Goal: among 13 crystals that contain zinc, find one with a Debye temperature of 222.25 K within 10.00 K. Each candidate is calculated in turn with PET-OMat-S using UPET.

The table below lists the mean atomic mass of each candidate, which is already known.

```
candidate           mean atomic mass (u)
Li4Zn4As3P (P-43m)                 45.42
Zn2Ge2As3P (C2)                    66.47
MgZnW2O8 (P2)                      48.78
HfZnCu2S4 (I-4)                    62.40
ZnCd2Hg3Te6 (P3m1)                138.13
YZn4Al8 (I4/mmm)                   43.56
Zn3PbTe2SeS (Cm)                   96.20
MgZnCd2Se4 (Amm2)                  78.80
Zn2Cd9HgS12 (Cm)                   71.99
ZnCd4Te3S2 (R3m)                   96.19
Zn5HgS6 (P3m1)                     59.99
ZnAu2GeTe4 (I-4)                  130.29
ZnCu2SiSe4 (I-4)                   67.06
```

For crystals that contain zinc, a higher mean atomic mass has mostly gone with a lower Debye temperature in earlier results. The choice is guided by that.

First up: YZn4Al8, with a Debye temperature of 244.21 K. Above target, so the search moves to a higher mean atomic mass: MgZnW2O8 at 48.78 u gives 437.93 K. This time the rule fails: MgZnW2O8 moves away from the target, so more than mean atomic mass is at play. The search proceeds. Since the result exceeds the target, ZnCd2Hg3Te6 follows, with a higher mean atomic mass of 138.13 u, and yields 152.25 K. Below target, so the search moves to a lower mean atomic mass: Zn3PbTe2SeS at 96.20 u gives 167.15 K. With the value too low, Zn2Cd9HgS12 is tried next for its lower mean atomic mass of 71.99 u. Result: 227.58 K. That matches the target of 222.25 K, so this is the crystal the search was looking for. Total: five runs.